**Searching among crystals that contain iridium for a chosen formation energy**

The task is to pick, from 11 crystals that contain iridium, a crystal with a formation energy of −0.15 eV/atom within 0.03 eV/atom. We calculate the formation energy with PBEsol in the unnamed plane-wave code, one candidate at a time. For each candidate, the mean atomic mass is known in advance, as listed here.

\begin{tabular}{lrr}
\hline
candidate & structure & mean atomic mass (u) \\
\hline
Ir2Si2Ge & I4/mmm & 102.65 \\
Pd4Ir4Si5Ge3 & Pm & 97.05 \\
Co2IrRuSi8 & Pmmm & 52.99 \\
Ti2NiIrSi4 & Pm & 57.37 \\
NiIrSn4 & P4/mmm & 120.96 \\
Ir2SiGe & Heusler & 121.29 \\
Ag2RhIr & P3m1 & 127.72 \\
Al4NiPtIrRu & Pmmm & 81.87 \\
VIrRuGe & P4mm & 104.22 \\
IrRu3 & Cu3Au type & 123.86 \\
Mn3CoIr2Ge6 & Cmmm & 87.00 \\
\hline
\end{tabular}

Since earlier results for crystals that contain iridium show that a higher mean atomic mass mostly goes with a higher formation energy, this trend serves as a guide in the search.

A first calculation for IrRu3 yields a formation energy of 0.02 eV/atom. This is too high, so we turn to a crystal with a lower mean atomic mass: Ir2Si2Ge, with 102.65 u. It gives −0.29 eV/atom. A linear estimate from the last two results suggests a mean atomic mass near 112.23 u. The closest remaining candidate is VIrRuGe, at 104.22 u, which yields −0.26 eV/atom. Since the result is too low, we move to NiIrSn4, whose mean atomic mass of 120.96 u is higher. Its result is −0.27 eV/atom. Contrary to the rule of thumb, NiIrSn4 takes us further from the target. The mean atomic mass alone does not decide the outcome. Being below the target, this points to a higher mean atomic mass, so we try Ir2SiGe at 121.29 u. It yields −0.13 eV/atom. The result agrees with −0.15 eV/atom within the tolerance, so this is the crystal that was sought.